The goal is to find the pressure at which the volume per atom for AlB7N8 (Fmm2) comes to 8.931 Å³, within 0.020 Å³. I ran r2SCAN+D3(BJ) calculations in VASP 6.6.1 at several settings. Only 0, 0.5, 1 and 2 GPa are available as settings for the runs, so intermediate values can't be checked directly.

At 0 GPa, the first calculation comes out at 9.349 Å³.

As the value is too high and pressure lowers the volume per atom, the search shifts to 1 GPa. That run gave 9.112 Å³.

Drawing a straight line through the last two results puts the target at roughly 1.76 GPa. The closest available setting, 2 GPa, gives 8.922 Å³.

That's within the tolerance, so the search is done.